## A crystal with a chosen volume per atom among crystals of three elements

I ask which of 12 crystals of three elements has a volume per atom of 24.59 Å³, within 0.50 Å³, and calculate the volume per atom for one candidate at a time with PBEsol in VASP 6.6.1.

I list the candidates with their mean atomic mass, which is known in advance.

```
candidate   structure  mean atomic mass (u)
TiWGe4         P4/mmm                  87.0
LiSn2As2         R-3m                  78.8
Ta2CdO6          C2/m                  63.4
TiMo2N       P6_3/mmc                  63.4
La3VO6          P-62m                  56.4
Co3Ru2Si10       R-3m                  44.0
MnFe2Ni9        P-3m1                  57.9
In2Ge2O7         C2/m                  44.3
MnAlCo2      P4_2/mmc                  49.9
Mg3Ni3As4       P-43m                  54.9
La2Se2O          Pnma                  90.4
Ti3PbO8          Cmmm                  39.9
```

I choose candidates with the help of earlier results for crystals of three elements: in these, the mean atomic mass and the volume per atom mostly rise together, so a higher mean atomic mass points to a larger volume per atom.

La3VO6 comes first and gives 19.67 Å³. To bring the value up I take LiSn2As2, whose mean atomic mass of 78.8 u is higher. It yields 22.81 Å³. The result stays under the target, so the next candidate should have a higher mean atomic mass. For TiWGe4, with 87.0 u, I get 15.20 Å³. With TiWGe4 the value moved the wrong way, which shows that mean atomic mass is not the only factor. I carry on. Since the result lies below the target, I choose a candidate with a higher mean atomic mass. It is La2Se2O (90.4 u), and the result is 24.47 Å³. So this is the crystal the search was meant to find.